Which of the 11 crystals of three elements has a density of states near the Fermi level of 0.53 states/eV per atom, give or take 0.02 states/eV per atom? I checked one candidate at a time with PBE calculations in Quantum ESPRESSO. All structures had been relaxed beforehand with rev-vdW-DF2.

For guidance I had the mean atomic mass of all candidates already, as in this table.

\begin{tabular}{lrr}
\hline
candidate & structure & mean atomic mass (u) \\
\hline
WGeO4 & P4/mmm & 53 \\
GePb3C6 & R3m & 77 \\
TiReSe4 & P-6m2 & 92 \\
TiReS4 & P-6m2 & 60 \\
NbWTe4 & P-6m2 & 131 \\
GaAuH4 & Cmmm & 45 \\
TaSn2S6 & P-3m1 & 68 \\
BeSiN2 & P-6m2 & 16 \\
WSnSe4 & P-6m2 & 103 \\
CdSiS2 & P-6m2 & 51 \\
WSn2S6 & P-3m1 & 68 \\
\hline
\end{tabular}

The guide here was a trend from earlier results for crystals of three elements, in which a higher mean atomic mass mostly comes with a higher density of states near the Fermi level.

1. Starting with TiReS4, I got a density of states near the Fermi level of 0.71 states/eV per atom.
2. Since the result was too high, I moved to a crystal with a lower mean atomic mass, GaAuH4 (45 u), and got 0.01 states/eV per atom.
3. Going by a straight line through the last two results, a mean atomic mass of about 56 u should hit the target. That made WGeO4, with 53 u, the next choice, and it gave 0.54 states/eV per atom.

Since this is within the tolerance, this crystal is the answer, found after three runs.